**Finding a given density among crystals that contain palladium**

We look for a density of 14.73 g/cm³, within 0.40 g/cm³, among 13 crystals that contain palladium. Each candidate gets its own PBE calculation in SIESTA 5.4.2.

The mean atomic mass is known for every candidate. It is given below:

| candidate | structure | mean atomic mass (u) |
|---|---|---|
| LiAl2Pd | Heusler | 42 |
| NiPd2RuGe2 | P4/nmm | 86 |
| LaAl3Pd2 | P6/mmm | 72 |
| CaPdH3 | cubic perovskite | 30 |
| Pd4Se | P-42_1c | 101 |
| PdIr | R-3m | 149 |
| PdPtSbAs | P3m1 | 125 |
| ZnPdO2 | Pmna | 51 |
| Au3PdSn4 | P2/m | 147 |
| FePd3 | C2/m | 94 |
| NaAgPdH4 | I-4m2 | 34 |
| Pd2Ir2Si3Ge | Pm | 94 |
| Cu4Au3PdSn4 | Amm2 | 119 |

We rely on a trend seen in crystals that contain palladium. There, the density is mostly higher when the mean atomic mass is higher. The trend applies only to crystals that contain palladium. For the first candidate, NaAgPdH4, the density is 4.88 g/cm³. Below target. We move to a higher mean atomic mass and calculate Au3PdSn4, at 147 u. This gives 10.45 g/cm³. Since the result is too low, the next choice is PdIr, with a higher mean atomic mass of 149 u. The calculation gives 16.77 g/cm³. The range from 147 u to 149 u is where the wanted mean atomic mass should lie. That range follows from the results so far and the rule that guided the search. It contains no untried candidate. The closest result was 16.77 g/cm³, for PdIr. The search ends here without a match.